The target is a density of 11.42 g/cm³ for PtBi2 (Pa-3), within 0.10 g/cm³. I varied the share of Bi replaced by Sb and calculated each setting with PET-OMat-S in UPET. At the moment the only settings I can compute are 0, 12.5, 62.5, 87.5 and 100 %.

Starting at 100 %, I got 10.37 g/cm³. Since the first run already used a setting at the end of the range, there was nowhere to go but back. Its value had been too low. I moved to 87.5 %. That run gives 10.72 g/cm³. Drawing a straight line through the last two points puts the target near 63 %. The nearest setting I can use is 62.5 %. It gives 11.36 g/cm³. That result meets the target within the tolerance. No further runs are needed.

This table gives each run in the order I made it.

| share replaced (%) | density (g/cm³) |
|---|---|
| 100 | 10.37 |
| 87.5 | 10.72 |
| 62.5 | 11.36 |